This section determines the pressure that brings the mean nearest-neighbour distance of AlNi (CsCl type) to 2.4887 Å within 0.0020 Å. The calculations use PET-OMat-S in UPET 0.3.1. We can run the calculation only at 0, 2, 4 and 8 GPa.

A first calculation at 8 GPa returns 2.4613 Å.

The value so far is too low. Since pressure usually brings the atoms closer together, the next run moves to 2 GPa, which gives 2.4889 Å.

This meets the target 2.4887 Å within the tolerance and ends the search after two runs.